# Refractive index as a selection criterion for crystals that contain gallium

This entry seeks a crystal with a refractive index of 2.358, within 0.010, among 9 crystals that contain gallium. Each candidate is calculated in turn with r2SCAN, using the unnamed code. Before these calculations, the structures were relaxed with PBE. For each candidate, the band gap has already been calculated. The values are as follows.

\begin{tabular}{lrr}
\hline
candidate & structure & band gap (eV) \\
\hline
Al3GaIn2N6 & P1 & 2.283 \\
ScGa2N3 & P6\_3mc & 2.473 \\
Ga2CdSe4 & I-4 & 1.803 \\
AlGa5N6 & P3m1 & 2.388 \\
GaAlN2 & P3m1 & 2.880 \\
Sc3AlGa2N6 & Cm & 2.857 \\
Al3Ga2InN6 & P1 & 2.682 \\
GaP & wurtzite & 1.647 \\
Ga2CdS4 & I-4 & 2.571 \\
\hline
\end{tabular}

In earlier results for crystals that contain gallium, those with a larger band gap have mostly shown a lower refractive index. The search makes use of this.

For GaP, the first candidate, the refractive index comes out at 3.056. The value lies above the target, so Sc3AlGa2N6, whose band gap of 2.857 eV is larger, is calculated next, giving 2.418. With the result above the target, GaAlN2 follows, having a band gap of 2.880 eV, which is larger. Its result is 2.202. The band gap of the wanted crystal should lie between 2.857 eV and 2.880 eV, on the evidence of the results so far and the rule behind the search. No untried candidate is to be found there, so the search stopped after three runs. The nearest result was 2.418, for Sc3AlGa2N6.